At which strain along [001] under uniaxial stress does KNaAl2Te4 (I422) have a uniaxial stress of -1.1 GPa? A deviation of up to 0.2 GPa is accepted. The search uses vdW-DF-cx calculations run in SIESTA. The set of accessible settings is limited to -3, -1.5, +1.5 and +3 %.

At +3 %, the first run gives 2.1 GPa. The last result was too high. It follows from physics that more stretching needs more tensile stress. The search accordingly proceeds to +1.5 %. The run gives 1.1 GPa. The last two results define a straight line. It meets the target near -1.8 %. The next run is at -1.5 %, the nearest available setting, and gives -1.0 GPa. This lies within the tolerance. The search ends after three runs.

The table that follows records each run of the procedure above in its order of execution.

| strain (%) | uniaxial stress (GPa) |
|---|---|
| 3 | 2.1 |
| 1.5 | 1.1 |
| -1.5 | -1.0 |